To see where the volume per atom of MgSn5O6 (P4mm) comes to 16.800 Å³ within 0.010 Å³, I varied the biaxial strain in the (001) plane and calculated each case with LDA in SIESTA 5.4.2. Any run I do has to be at one of 0, +0.75, +1.5 and +2.25 %, as no other settings are possible.

At 0 %, the first result was 16.719 Å³. The last result was too low, and since stretching a crystal usually gives it more volume, +0.75 % was the sensible next setting. That run gave 16.802 Å³. This is close enough to 16.800 Å³, and the search ended with that run. From an interpolation between the runs, I'd put the point of exactly 16.800 Å³ at roughly +0.732 %.